Target: a Young's modulus of 54.89 GPa, within 2.00 GPa, among 10 crystals of space group Pmm2 that contain antimony. Each candidate is calculated in turn with PBEsol in the unnamed code. Earlier calculations provide the formation energies below for the candidates.

| candidate | formation energy (eV/atom) |
|---|---|
| Ga6Sb3AsP2 | −0.193 |
| GaIn3Sb3As | −0.099 |
| Al2GaInSb4 | −0.100 |
| GaIn3Sb4 | −0.075 |
| Al4SbAsP2 | −0.387 |
| In6Sb3AsP2 | −0.101 |
| AlGaSbAs | −0.214 |
| AlGa3SbAsP2 | −0.304 |
| Al5InSb6 | −0.108 |
| AlGa3SbP3 | −0.334 |

Among crystals of space group Pmm2 that contain antimony, a higher formation energy has mostly gone with a lower Young's modulus in earlier results. The search uses this as a guide. The Young's modulus of Al2GaInSb4, the first candidate, comes out as 69.19 GPa. Too high, so we move to a higher formation energy: GaIn3Sb4, with −0.075 eV/atom, gives 55.92 GPa. The result meets the target of 54.89 GPa within tolerance, and the search ends with this crystal after two runs.